Which of 14 crystals of space group Imm2 that contain phosphorus has a transverse speed of sound of 2.55 km/s, within 0.09 km/s, is determined by calculating the transverse speed of sound of one candidate at a time with PET-OMat-S in UPET 0.3.1.

Values of volume per atom for the candidates, as obtained in earlier calculations, are collected below.

```
candidate   volume per atom (Å³)
B3SbAsP                     14.6
Al5As2P3                    21.9
AlGa2In2P5                  23.0
ZrMoP2                      16.4
In3SbAsP                    30.7
B7As2P3N2                   10.6
TaVAsP                      15.7
Ga2InP3                     22.6
AlIn4P5                     25.2
AlGa2P2N                    17.1
Al3SbAsP                    24.6
Ga3As2P                     22.8
Ga3SbAsP                    24.8
AlIn4As4P                   27.6
```

Within crystals of space group Imm2 that contain phosphorus, earlier results associate a larger volume per atom mostly with a lower transverse speed of sound, which guides the choice. The search begins with Ga2InP3, which gives 3.08 km/s. Since the value exceeds the target, the search moves to a larger volume per atom and takes AlIn4P5 (25.2 Å³). Its result is 2.84 km/s. The last two results, taken on a straight line, reach the target at a volume per atom of approximately 28.3 Å³. The candidate closest to this value is AlIn4As4P (27.6 Å³), for which the result is 2.42 km/s. With a target of 2.55 km/s, the search yields no match after three runs. The results and the guiding rule indicate a volume per atom between 25.2 Å³ and 27.6 Å³ for the wanted crystal, but the untried candidates all lie outside this interval. The result nearest to it was that of AlIn4As4P, 2.42 km/s.